The goal is a density of 5.48 g/cm³ for GeSn (zinc blende), within 0.01 g/cm³. We vary the biaxial strain in the (001) plane and calculate each setting with PBEsol in Quantum ESPRESSO 7.5. The workflow accepts only -1.6, -0.8, 0, +0.8 and +1.6 % as settings, so the answer has to come from this list.

We begin with −0.8 %, which gives 5.62 g/cm³. The current value is too high. Physics tells us that stretching a crystal usually lowers its density. On that basis we pick +0.8 % next and get 5.53 g/cm³.

From the last two runs, a linear estimate gives about +1.69 %. The nearest setting we can use is +1.6 %, and it gives 5.48 g/cm³. That is close enough to the target of 5.48 g/cm³, and the search ends.